## Screening crystals of space group P-43m for a given band gap

The aim is to find which of 11 crystals of space group P-43m has a band gap of 6.521 eV, within 0.070 eV. The band gap is calculated for one candidate at a time, with HSE06@PBE in GPAW. The crystal structures had been relaxed with r2SCAN before these calculations.

The candidates and their known mean atomic masses are listed below.

```
candidate  mean atomic mass (u)
Y2Mg3As4                   61.2
Y2Mg3Bi4                  120.7
Zr3HfSe8                   90.3
Al3InSb4                   85.4
Rb4MoS4                    62.9
Y2Mg3P4                    41.6
Y2Mg3Sb4                   82.0
Ga3AlAs4                   67.0
Ca4Cl5F3                   32.9
Mg3BeTe4                   74.0
Al3InAs4                   61.9
```

Among crystals of space group P-43m, a higher mean atomic mass mostly goes with a smaller band gap, as earlier results show. The search uses this to choose the next candidate. Beginning with Y2Mg3P4, the calculated band gap is 2.133 eV. A result that is too low calls for a lower mean atomic mass. The candidate Ca4Cl5F3 has 32.9 u. It yields 6.498 eV. This value is within the tolerance. The search thus ends after two runs with this crystal.